Calculations with SCAN, run in VASP, are used to find the biaxial strain in the (001) plane that gives VRh2Sn (I4/mmm) a volume per atom of 14.940 Å³ within 0.010 Å³. The available settings are limited to -0.5, 0, +0.5 and +1 %, and no runs can be made at other values.

The search begins at -0.5 %, with a result of 14.863 Å³. As stretching a crystal usually gives it more volume, and the present result is too low, the setting 0 % lies on the appropriate side. Its run gives 14.938 Å³. This is within the tolerance, and the search ends here.